Selecting a crystal with a target density from crystals of space group P4/mmm that contain platinum

Among 13 crystals of space group P4/mmm that contain platinum, the aim was to find one with a density of 12.168 g/cm³ within 0.400 g/cm³. The density was calculated for one candidate at a time with PET-OMat-S in UPET. Known values of the mean atomic mass for all candidates were as follows.

```json
[
  {"candidate": "LiZrPt6", "mean atomic mass (u)": 158.6},
  {"candidate": "Al6NiPtRh4", "mean atomic mass (u)": 68.9},
  {"candidate": "MgTiPt2", "mean atomic mass (u)": 115.6},
  {"candidate": "PtGeTeSe", "mean atomic mass (u)": 118.6},
  {"candidate": "GaPt6Sn", "mean atomic mass (u)": 169.9},
  {"candidate": "MnNi6Pt", "mean atomic mass (u)": 75.3},
  {"candidate": "Fe6PdPt", "mean atomic mass (u)": 79.6},
  {"candidate": "Pt2WMo", "mean atomic mass (u)": 167.5},
  {"candidate": "AlInPt5", "mean atomic mass (u)": 159.6},
  {"candidate": "Al5Co4Pt", "mean atomic mass (u)": 56.6},
  {"candidate": "CdPt5As", "mean atomic mass (u)": 166.1},
  {"candidate": "MnFeCo2Ni2Pt2", "mean atomic mass (u)": 92.0},
  {"candidate": "Mn6PtRuN2", "mean atomic mass (u)": 65.4}
]
```

Among crystals of space group P4/mmm that contain platinum, earlier results showed that the density was mostly higher where the mean atomic mass was higher, and candidates were chosen accordingly.

Starting with Pt2WMo, we obtained 17.966 g/cm³. The next candidate, MnFeCo2Ni2Pt2, was chosen for its lower mean atomic mass of 92.0 u, because the previous value was too high. It gave 12.236 g/cm³. With this result, the crystal that was looked for had been found.